Using VASP 6.6.1 with revTPSS, we calculate the minimum direct gap of 12 crystals that contain titanium one at a time until one comes within 0.030 eV of 2.371 eV. Earlier calculations give the volume per atom of each candidate, as listed below.

```
candidate	volume per atom (Å³)
Ba2ZrTiO6 (Fm-3m)	13.92
TiPtSi (half-Heusler)	16.66
TiSnPb2O6 (P4/mmm)	12.90
ZrTiO4 (I4_1md)	11.79
ZrTiPb2O6 (P4/mmm)	13.44
TiCoSb (half-Heusler)	16.43
BaCaTi2O6 (Amm2)	12.30
BaTiO3 (cubic perovskite)	12.95
ZrHfTi2O8 (I-4)	10.75
KLaTi2O6 (P4/mmm)	12.09
BaTi2PbO6 (Amm2)	12.72
TiO2 (rutile)	10.63
```

Looking at earlier results for crystals that contain titanium, a larger volume per atom usually comes with a smaller minimum direct gap. The search makes use of this.

Starting with ZrTiPb2O6, the calculation gives 1.707 eV. The last result is too low, which points to a crystal with a smaller volume per atom. For ZrHfTi2O8, with 10.75 Å³, we get 3.303 eV. A linear estimate through the two most recent results gives a volume per atom of about 12.32 Å³. Of the candidates still available, BaCaTi2O6 lies nearest at 12.30 Å³, and its result is 2.343 eV. This crystal fits the target of 2.371 eV, which ends the search.